**The biaxial strain in the (10-10) plane at which InBO3 (R-3c) attains a chosen minimum direct gap**

We ask at which biaxial strain in the (10-10) plane the minimum direct gap of InBO3 (R-3c) reaches 3.53 eV, within 0.01 eV, and answer this with PBEsol calculations in VASP. Runs are available at -4.5, -3, -1.5 and 0 % and at no other settings.

The first run, at -1.5 %, gives 3.38 eV. This is too low. We needed a second point to see which direction helps and chose -4.5 %, which gives 3.53 eV. The result falls within the tolerance, so this setting is the one we keep.